Finding the biaxial strain in the (100) plane at which ZrHfS4 (P2/m) reaches a target minimum direct gap

At which biaxial strain in the (100) plane does the minimum direct gap of ZrHfS4 (P2/m) come to 0.75 eV, within 0.01 eV? This was determined from PBEsol calculations in SIESTA. The crystal structures used here had previously been relaxed with PBE+D3(BJ). Only the settings -2, -1, 0, +1 and +2 % are accessible in the present set of runs.

At 0 %, the initial calculation yields 0.81 eV. This is too high. Since one run does not show which direction to take, a second run was made at -2 %, giving 0.75 eV. Since this result is within the tolerance, no further runs were needed. In total, the search took two runs.